For As (Cmce), the number of layers is sought that gives a mean nearest-neighbour distance of 2.499 Å to within 0.001 Å. Each setting is evaluated with rev-vdW-DF2 in VASP 6.6.1. Because the runs were restricted to 1, 2, 3 and 5 layers, intermediate settings are not considered here.

For the first run, at 5 layers, the value obtained is 2.503 Å. Because the opening run at the extreme end of the range already produced a value above the target, the search could move in one direction only. At 2 layers the result was 2.495 Å. Since the results at 2 layers and 5 layers bracket the target, 3 layers, which lies between them, is tried next and yields 2.499 Å. This lies within the tolerance, and the search ends.

In order of execution, the runs are summarized in the table below.

```
layers	mean nearest-neighbour distance (Å)
5	2.503
2	2.495
3	2.499
```